Here, 12 crystals that contain germanium are candidates. One of them should have a Debye temperature of 645.86 K, within 20.00 K. The candidates are calculated one by one with PET-OMAD-S+D3(BJ), using UPET 0.3.1. Values of mean nearest-neighbour distance from earlier calculations are available for all candidates. They are shown here.

| candidate | mean nearest-neighbour distance (Å) |
|---|---|
| Zn2GeSnN4 (Pc) | 1.919 |
| Zn2SiGeP4 (I-4) | 2.269 |
| GeSn3O8 (R-3) | 1.966 |
| SiGe5N8 (R-3m) | 1.894 |
| Zn4SiGeSn2N8 (P1) | 1.884 |
| Zn2SiGeAs4 (I-4) | 2.374 |
| SiGeSe2S2 (P1) | 2.198 |
| Zn2SiGeSb4 (I-4) | 2.574 |
| SiGe3Se4S4 (P1) | 2.233 |
| Ge3C5 (Cm) | 1.763 |
| SiGe5N8 (I-4) | 1.799 |
| Si3GeO8 (R-3) | 1.804 |

It has been found for crystals that contain germanium that, where the mean nearest-neighbour distance is larger, the Debye temperature is mostly lower. This guides the search.

1. The search begins with Zn2SiGeP4. It gives 446.67 K.
2. Too low a value is found. Next comes SiGeSe2S2, whose mean nearest-neighbour distance is smaller, at 2.198 Å. The result is 247.07 K.
3. The result for SiGeSe2S2 does not follow the rule of thumb. It is further from the target. More than the mean nearest-neighbour distance must matter. The search continues. To raise the result, we selected SiGe5N8 (I-4), whose mean nearest-neighbour distance of 1.799 Å was smaller, and obtained 645.85 K.

With SiGe5N8 (I-4), the target is reached: 645.85 K. The search is complete after three runs.